### Which of the single layers has the required electron affinity?

Which of 10 single layers has an electron affinity of 3.238 eV, to within 0.060 eV? The electron affinity is calculated with PBEsol+D3(BJ) in GPAW 26.7.0, one candidate at a time. The crystal structures had been relaxed beforehand with PBEsol. Earlier calculations have provided the band gap for every candidate. These are collected in the following table.

```json
[
  {"candidate": "AgI", "band gap (eV)": 2.256},
  {"candidate": "GaTe", "band gap (eV)": 1.536},
  {"candidate": "AgBiCl4", "band gap (eV)": 1.449},
  {"candidate": "SiP", "band gap (eV)": 1.643},
  {"candidate": "Al2TeSe", "band gap (eV)": 1.796},
  {"candidate": "NaAgBi2Cl8", "band gap (eV)": 1.409},
  {"candidate": "Na2SnH6O6", "band gap (eV)": 3.997},
  {"candidate": "Sb2Se3", "band gap (eV)": 0.855},
  {"candidate": "GeP", "band gap (eV)": 1.546},
  {"candidate": "Sb4Se5S", "band gap (eV)": 0.971}
]
```

Among single layers, a larger band gap has mostly gone with a smaller electron affinity in earlier results, and this guides which candidate to try.

The first candidate is Sb4Se5S, whose electron affinity comes out at 4.593 eV.

Since the value is too high, we choose AgI, with a larger band gap of 2.256 eV, and obtain 3.229 eV.

This is the crystal that meets the target of 3.238 eV, and we stop after two runs.